Goal: a change in volume per atom of −3.547 % for ZrNbRu2Si2 (Pm), within 0.100 %, by varying the pressure. All runs use PET-OMAD-S in UPET. Calculations can be run at 2, 4, 6 and 8 GPa and at no other settings.

Starting at 6 GPa, the result is −2.766 %.

The result lies above the target, and a single run gives no direction. The run at 8 GPa gives −3.601 %. With this result inside the tolerance, the search for −3.547 % is complete.